For ZrSi2O6 (C222), we searched for the pressure yielding a lattice parameter b of 9.7840 Å within 0.0200 Å, with each run calculated at the PBEsol level in GPAW 26.7.0. Runs can be carried out only at 0, 1.5, 3, 4.5 and 6 GPa, with no intermediate settings.

Starting at 0 GPa, we obtain 9.9082 Å. It is known that pressure usually shortens the lattice parameters. As the value reached so far is too high, the search moves to the side this points to, where 1.5 GPa gives 9.8425 Å. The linear estimate based on the last two runs is about 2.8 GPa, and the closest setting that can be used, 3 GPa, gives 9.7741 Å. Since this is within the tolerance, the search is complete after three runs.